The goal is a crystal with a volume per atom of 12.4 Å³. A deviation of up to 0.1 Å³ is accepted. There are 8 crystals of space group Cmc2_1 that contain oxygen to choose from. We calculate them one by one with PBE+U in VASP 6.6.1.

The table below gives the known mean atomic mass of each candidate.

| candidate | mean atomic mass (u) |
|---|---|
| Li2Cr3WO8 | 34.41 |
| SrTa2Ni2O9 | 50.78 |
| MgNb2V2O9 | 32.57 |
| Mn2In3FeO9 | 43.61 |
| Mn3Ag2SnO8 | 44.80 |
| La2TiMnO7 | 44.78 |
| Ba2CaV2O7 | 44.05 |
| SrTa2V2O9 | 49.67 |

Among crystals of space group Cmc2_1 that contain oxygen, earlier results link a higher mean atomic mass to a larger volume per atom in most cases. This guides the search.

For MgNb2V2O9, the first candidate, the volume per atom is 11.3 Å³. Since the result is too low, Li2Cr3WO8 comes next. Its mean atomic mass of 34.41 u is higher. The calculation gives 10.6 Å³. The result for Li2Cr3WO8 moved away from the target. This goes against the rule of thumb. So the mean atomic mass is not all that counts. The search goes on. Since the result is too low, Mn3Ag2SnO8 comes next. Its mean atomic mass of 44.80 u is higher. The calculation gives 12.4 Å³. The crystal matches the target within the tolerance. The search ends.